Adjusting the thickness of a film with (100) faces to obtain a target ionisation energy for TiO2 (P4_2/mnm)

Calculations with PBE in CP2K were used to establish the thickness of a film with (100) faces at which TiO2 (P4_2/mnm) attained an ionisation energy of 7.805 eV, with a tolerance of 0.010 eV. The grid of settings comprised 6.9, 9.2, 11.5 and 13.8 Å only.

The initial setting was 13.8 Å, giving 7.619 eV. Since the result from the extreme setting used first was too low, all remaining candidates lay on one side of it. The run with 11.5 Å followed and yielded 7.663 eV. Since the previous step was in the correct direction but too small, a run at 9.2 Å, further along, was carried out. It yielded 7.728 eV. The change was in the right direction but insufficient. Continuing to 6.9 Å gave 7.810 eV. This agreed with the target of 7.805 eV within the tolerance, and no more runs were needed after four runs.